### Target density search across crystals that contain gold

We search 11 crystals that contain gold for one with a density of 10.35 g/cm³, give or take 0.30 g/cm³, running PBE in VASP 6.6.1 for one candidate at a time.

The mean atomic mass is already known for every candidate:

| candidate | structure | mean atomic mass (u) |
|---|---|---|
| K4AgAuSb2 | C2/m | 88.09 |
| FeAu7 | Im-3m | 179.33 |
| NiAuSn2 | R3 | 123.27 |
| AuPdSb8 | C222 | 127.75 |
| AuSb2 | Pa-3 | 146.83 |
| Ca6AlAu | C2/m | 58.05 |
| Li4GaAu2Pb | R3m | 87.33 |
| AuReO4 | I4_1/a | 74.53 |
| BeAu4Se6 | R-3m | 115.52 |
| Cu2Au2TeSe | Amm2 | 121.27 |
| LaAlAu3Ge | P2/m | 138.24 |

Earlier results for crystals that contain gold show that those with a higher mean atomic mass mostly have a higher density. This guides the choice of candidates.

We start with K4AgAuSb2 and get 4.18 g/cm³. We need a higher value and turn to AuSb2, with a higher mean atomic mass of 146.83 u. It returns 9.38 g/cm³. That is too low, so we move to a crystal with a higher mean atomic mass: FeAu7, at 179.33 u. It gives 17.07 g/cm³. The search stops here after three runs. The results so far and the search rule put the wanted mean atomic mass between 146.83 u and 179.33 u, but none of the untried candidates falls in that range. The closest result is 9.38 g/cm³ for AuSb2.